Problem: find the biaxial strain in the (010) plane for which the calculated effective hole mass of Ti3GeO8 (Cmmm) lies within 0.01 mₑ of 2.08 mₑ. Method: PBE, in Quantum ESPRESSO 7.5. Only the following settings are available for runs: -2.4, -1.2, 0, +1.2 and +2.4 %.

At 0 %, the starting point, the result is 2.14 mₑ. The value is above the target. With only one run we do not yet know the direction, so we try +1.2 % and obtain 2.11 mₑ. From a straight line through the last two points we estimate +2.4 %. The closest setting available is +2.4 %, giving 2.08 mₑ. We have reached the target of 2.08 mₑ within the tolerance, which ends the search.

Here is the full list of runs from this exercise, kept in the order of calculation.

```
strain (%)  hole mass (mₑ)
0                     2.14
1.2                   2.11
2.4                   2.08
```